Which of 10 crystals of space group I4/mcm has a mean nearest-neighbour distance of 3.0229 Å, within 0.0400 Å? The mean nearest-neighbour distance is calculated for one candidate at a time with PBE in SIESTA.

Each candidate's mean atomic mass is available beforehand and is shown below.

| candidate | mean atomic mass (u) |
|---|---|
| LaLuO3 | 72.4 |
| KSn2Cl5 | 56.7 |
| Ni2B | 42.7 |
| LuYO3 | 62.4 |
| Y5Pt2Bi | 130.5 |
| NaInTe2 | 98.3 |
| Ni2C | 43.1 |
| NaO3 | 17.7 |
| InTlTe2 | 143.6 |
| LaTiO3 | 47.0 |

The choice of the next candidate follows a tendency seen in earlier results for crystals of space group I4/mcm, where a higher mean atomic mass mostly goes with a larger mean nearest-neighbour distance.

The first candidate is NaO3, with a mean nearest-neighbour distance of 1.6790 Å.

Since the result is too low, the next candidate should have a higher mean atomic mass. We choose InTlTe2, with 143.6 u, and obtain 3.0731 Å.

The last two results define a straight line that reaches the target at a mean atomic mass of about 139.1 u. The nearest candidate still available is Y5Pt2Bi, with 130.5 u, and its result is 3.0154 Å.

This crystal is therefore the one that was sought, and the search ends after three runs.